### Search among crystals that contain oxygen for a crystal with a prescribed Debye temperature

Among 12 crystals that contain oxygen, we searched for one with a Debye temperature of 569 K, within 10 K, calculating one candidate at a time with SevenNet at the SevenNet-l3i5 level.

Table entries below give the volume per atom of each candidate as known from earlier calculations.

```
candidate                  volume per atom (Å³)
NaYZr2O6 (Pmm2)                            15.4
HfRuPb2O6 (C2/m)                           13.4
GaInCu2O4 (P-3m1)                          12.7
LiInSnO4 (Pmc2_1)                          12.6
Mg3ZnSi2O8 (Pmc2_1)                        10.8
Sr2TaAlO6 (P4/mcc)                         12.3
LaFeSO2 (P4/mmm)                           14.8
CrCo2WO8 (P2)                               9.8
CoNi3O6 (R3)                                9.3
HfGe2SnO8 (P-1)                            11.2
SiCO4 (I4_1md)                              9.8
ZrGeO3 (cubic perovskite)                  14.2
```

Among crystals that contain oxygen, a larger volume per atom has mostly gone with a lower Debye temperature in earlier results, and the choice of candidates is guided by this.

1. The first candidate is SiCO4, with a calculated Debye temperature of 778 K.
2. With the result above the target, we turned to GaInCu2O4, whose volume per atom of 12.7 Å³ is larger, and found 382 K.
3. On a linear estimate, the target should be met at a volume per atom near 11.3 Å³. HfGe2SnO8, with a volume per atom of 11.2 Å³, is the nearest of the remaining crystals and gives 563 K.

Since this lies within the tolerance, this crystal is the one that was looked for, and three runs were needed in all.